For Co4Si3Ge (R3), the maximum zone-centre phonon frequency without LO shift depends on pressure. The aim is a value of 426.5 cm⁻¹, within 1.0 cm⁻¹. The calculations are done with GFN1-xTB in tblite. The settings at which a calculation may be performed are restricted to 0, 1.5, 3 and 4.5 GPa.

A first calculation at 0 GPa gives 410.9 cm⁻¹.

The first value was too low. It came from a setting at the end of the range. Every other setting lies on the same side. We try 1.5 GPa and get 418.6 cm⁻¹.

The last two runs give a straight line. That line hits the target at roughly 3.0 GPa. So the next run is at 3 GPa. It yields 426.2 cm⁻¹.

This is within the tolerance. The search ends here.